This search covers 8 sheets that contain carbon. The target in-plane Young's modulus is 103 N/m, within 2 N/m. Candidates are calculated one after the other with PET-OMat-S in UPET.

For each candidate, earlier calculations provide the mean nearest-neighbour distance. These values are listed below.

| candidate | mean nearest-neighbour distance (Å) |
|---|---|
| SiSnCS | 2.016 |
| SiGeCS | 1.973 |
| SiPbCS | 2.043 |
| Ge3SnC4 | 1.895 |
| GeSn3C4 | 1.967 |
| GeSnC2 | 1.918 |
| GeC | 1.868 |
| SnC | 2.070 |

Earlier data on sheets that contain carbon: mean nearest-neighbour distance and in-plane Young's modulus mostly move in opposite directions. So a larger mean nearest-neighbour distance points to a lower in-plane Young's modulus. This guides the selection.

1. First candidate: SiGeCS. Its in-plane Young's modulus comes out at 81 N/m.
2. Below the target. Next candidate: GeSnC2, with a smaller mean nearest-neighbour distance of 1.918 Å. Result: 115 N/m.
3. Too high. So the next candidate has a larger mean nearest-neighbour distance. This is GeSn3C4, at 1.967 Å. Result: 103 N/m.

It meets the target of 103 N/m within the tolerance. The search stops after three runs.